# Finding the biaxial strain in the (100) plane that gives SiO2 (Pccn) the required volume per atom

This search finds the biaxial strain in the (100) plane that brings the volume per atom of SiO2 (Pccn) to 14.100 Å³, with a tolerance of 0.020 Å³. All runs were done with MACE-MPA-0 in MACE. Keep in mind that the calculations are available at -0.8, 0, +0.8 and +1.6 % and at no other settings.

A first calculation at +1.6 % returns 14.225 Å³.

At this point the result is too high. It is known that stretching a crystal usually gives it more volume. Following that, the next run uses +0.8 %, and the value there is 14.102 Å³.

This is acceptably close to the target of 14.100 Å³, so the search is complete.